This search covers 14 crystals that contain aluminium. The target is a minimum direct gap of 2.0 eV, with a tolerance of 0.1 eV, and I calculate the candidates singly with HSE06 in VASP. The crystal structures used here had already been relaxed with r2SCAN before I ran these calculations.

The following table lists the known mean atomic mass for each candidate.

```
candidate   structure  mean atomic mass (u)
AlGaInP3         P3m1                  50.7
AlIn3B2N6          Cm                  39.8
AlIn3Sb4           Cm                 107.3
Sc2AlInO6       P-6m2                  32.8
Al2InBiP2          Cm                  73.3
Sc2AlIn3N6         Pm                  45.4
AlCuO2       P6_3/mmc                  30.6
Al3AsP2          Imm2                  36.3
SrAl2PbO6         R32                  44.5
AlAgSnTe4         I-4                 109.1
ScAl3C3      P6_3/mmc                  23.1
Al2GaInP4        P3m1                  45.3
AlSiP            P3m1                  28.7
LaSc2AlO6      Pmn2_1                  35.2
```

Among crystals that contain aluminium, earlier results show that a higher mean atomic mass mostly goes with a smaller minimum direct gap. I let this guide which candidate to try. I started with Sc2AlInO6. Its minimum direct gap comes out as 4.3 eV. Since the result is too high, I moved to Al2InBiP2, whose mean atomic mass is higher at 73.3 u. The result is 1.2 eV. The value is below the target. I therefore chose Sc2AlIn3N6, with its lower mean atomic mass of 45.4 u, and got 2.9 eV. Drawing a straight line through the two latest results suggests a mean atomic mass of roughly 60.2 u. The closest remaining crystal is AlGaInP3, at 50.7 u, which yields 2.0 eV. With this result, I have found the crystal I was looking for, after four runs.